We want to find the pressure at which the lattice parameter b of HfSn2S6 (C2/m) reaches 3.6888 Å, within 0.0040 Å. To answer this, we run rev-vdW-DF2 calculations in CP2K 2026.2. Keep in mind that runs are possible at 0, 1.5, 3, 4.5 and 6 GPa and at no other settings.

The first run, at 1.5 GPa, gives 3.6708 Å. The result is too low. Physics helps with the next choice here: pressure usually shortens the lattice parameters. Following this, we move to 0 GPa, which gives 3.6907 Å. That lies close enough to the target of 3.6888 Å, and the search is complete after two runs. To hit 3.6888 Å exactly, interpolation between the runs suggests a setting of about 0.14 GPa.